The question addressed here is at which pressure the density of In3Te2S (I4/mmm) equals 7.1 g/cm³ to within 0.1 g/cm³. Calculations with PBEsol in the unnamed plane-wave code are used to answer it. The available runs are restricted to the settings 0, 1.5, 3 and 6 GPa.

The search starts at 0 GPa, where the result is 6.5 g/cm³. As the current value is too low and pressure raises the density, the search moves to 3 GPa. The result there is 6.8 g/cm³.

Drawing a straight line through the two most recent results gives about 6.0 GPa for the target. The run at 6 GPa, the nearest available setting, gives 7.1 g/cm³. This meets the target within the tolerance, and the search is concluded.